### Searching crystals of space group Fm-3m that contain oxygen for a desired lattice parameter a

Using PET-MAD-S 1.6 in UPET, we went through 17 crystals of space group Fm-3m that contain oxygen one candidate at a time, looking for one with a lattice parameter a of 7.93 Å, within 0.03 Å. The mean atomic mass of each candidate is already available, as the following table shows.

<table>
<tr><th>candidate</th><th>mean atomic mass (u)</th></tr>
<tr><td>Ba2YNbO6</td><td>55.2</td></tr>
<tr><td>Ba2NbInO6</td><td>57.8</td></tr>
<tr><td>Ba2HfTiO6</td><td>59.7</td></tr>
<tr><td>Ba2CaMoO6</td><td>50.7</td></tr>
<tr><td>KZr2BiO6</td><td>52.7</td></tr>
<tr><td>NaLaZr2O6</td><td>44.0</td></tr>
<tr><td>Ba2CaWO6</td><td>59.5</td></tr>
<tr><td>Sr2MgWO6</td><td>47.9</td></tr>
<tr><td>BaSrHf2O6</td><td>67.8</td></tr>
<tr><td>NaLaSn2O6</td><td>49.5</td></tr>
<tr><td>ZrNbPb2O6</td><td>69.5</td></tr>
<tr><td>Sr2ZnMoO6</td><td>43.3</td></tr>
<tr><td>Ba2ZrTiO6</td><td>51.0</td></tr>
<tr><td>TaAlGe2O6</td><td>44.9</td></tr>
<tr><td>Ba2ZnWO6</td><td>62.0</td></tr>
<tr><td>Ba2LaTaO6</td><td>69.1</td></tr>
<tr><td>Ca2MgWO6</td><td>38.4</td></tr>
</table>

For crystals of space group Fm-3m that contain oxygen, earlier results indicate that the lattice parameter a is mostly larger where the mean atomic mass is higher. We rely on this when choosing candidates.

1. Calculating TaAlGe2O6 first, we find a lattice parameter a of 7.68 Å.
2. This is too low, so we turn to a crystal with a higher mean atomic mass: Ba2YNbO6, whose mean atomic mass is 55.2 u. It gives 8.46 Å.
3. From a linear estimate based on the last two results, the target corresponds to a mean atomic mass near 48.2 u. The closest remaining candidate is Sr2MgWO6 (47.9 u), which yields 7.91 Å.

This is within the tolerance of the target value, so this crystal is the one we were looking for, found after three runs.